Among 11 films that contain oxygen, I looked for one with a minimum direct gap of 5.462 eV within 0.100 eV, calculating the minimum direct gap with PBEsol in VASP 6.6.1 for one candidate at a time.

Table 1 lists the mean nearest-neighbour distance of each candidate, taken from earlier calculations.

| candidate | crystal structure | film | mean nearest-neighbour distance (Å) |
|---|---|---|---|
| Ga2SiGeO7(010) | Cm | 12.4 Å | 1.7297 |
| HfZn2SnO6(010) | P2_1/c | 8.0 Å | 1.9559 |
| MgHgO2(11-20) | P3m1 | 10.1 Å | 1.9916 |
| BaSnO2(010) | P2_1/c | 16.4 Å | 2.2153 |
| LiGaO2(001) | P4_12_12 | 6.4 Å | 1.8206 |
| CdO(110) | zinc blende | 5.4 Å | 2.1139 |
| ScAl2GaO6(10-10) | P-3m1 | 8.2 Å | 1.8610 |
| Mg2SiO4(010) | Pbam | 4.4 Å | 1.8219 |
| ScInO3(001) | C2/m | 6.6 Å | 2.0936 |
| NaNbO3(10-11) | R-3 | 8.9 Å | 1.9552 |
| BeO(001) | P4_2/mnm | 8.1 Å | 1.5777 |

Among films that contain oxygen, a larger mean nearest-neighbour distance has in earlier calculations mostly gone together with a smaller minimum direct gap, and I relied on this to choose the next candidate.

The first candidate was ScAl2GaO6(10-10), for which I obtained a minimum direct gap of 2.433 eV.

Since the result is below the target, the next candidate was BeO(001), with a smaller mean nearest-neighbour distance of 1.5777 Å. This gave 5.454 eV.

This crystal is therefore the one I was looking for.